## Search among crystals that contain gallium for a target band gap

Which of 14 crystals that contain gallium has a band gap of 3.609 eV, within 0.100 eV? Candidates were calculated one at a time with mBJ in VASP 6.6.1. Relaxation of the structures had been done with PBE, ahead of the calculations listed here. Each candidate's mean atomic mass, known beforehand, is given in the table below.

\begin{tabular}{lrr}
\hline
candidate & structure & mean atomic mass (u) \\
\hline
Al2GaN3 & Pm & 27.62 \\
Y2Sc2GaN5 & I4/mmm & 40.75 \\
ScAlGaInN4 & Pm & 39.06 \\
Ga2AsP & R3m & 61.34 \\
Sc3GaN4 & Pm & 32.58 \\
ScGaO3 & R3c & 32.54 \\
Ga3AlN4 & Cm & 36.52 \\
Al2GaIn2Sb5 & Cm & 96.21 \\
Sc3AlGa4S12 & R3 & 41.27 \\
GaIn3N4 & Cm & 58.78 \\
Al2GaInO6 & P-6m2 & 33.45 \\
GaIn3As4 & Pm & 89.23 \\
Ga3As2P & I-4m2 & 65.00 \\
YSc4GaN6 & P2/m & 35.21 \\
\hline
\end{tabular}

Among crystals that contain gallium, earlier results had shown that the band gap was mostly smaller where the mean atomic mass was higher. The candidates were picked with this in mind.

1. Al2GaN3 came first and gave a band gap of 4.068 eV.
2. Being too high, the result pointed to a higher mean atomic mass. YSc4GaN6 (35.21 u) was calculated next and gave 1.325 eV.
3. Drawing a straight line through the last two results gave a mean atomic mass of about 28.89 u. ScGaO3, at 32.54 u, was closest among those left and gave 5.529 eV.
4. Since the value exceeded the target, Al2GaInO6, with its higher mean atomic mass of 33.45 u, was taken next, giving 3.595 eV.

That result was within the tolerance, and the search among the crystals ended with this one.